# Tuning the in-plane stress of In5BP2N4 (P3m1) by biaxial strain in the (0001) plane

Question: at which biaxial strain in the (0001) plane does the in-plane stress of In5BP2N4 (P3m1) reach -2.25 GPa, within 0.40 GPa? The answer is obtained from PBEsol calculations in SIESTA 5.4.2. Calculations are available only at -2, -1, +1 and +2 %.

The first run, at -2 %, gives -4.51 GPa. The result is too low. The next setting, -1 %, was taken on the side indicated by the fact that more stretching needs more tensile stress. It gave -2.18 GPa.

The deviation from the target -2.25 GPa is within the tolerance, so the search stops here. Exactly -2.25 GPa corresponds, by interpolation between the runs, to about -1.03 %.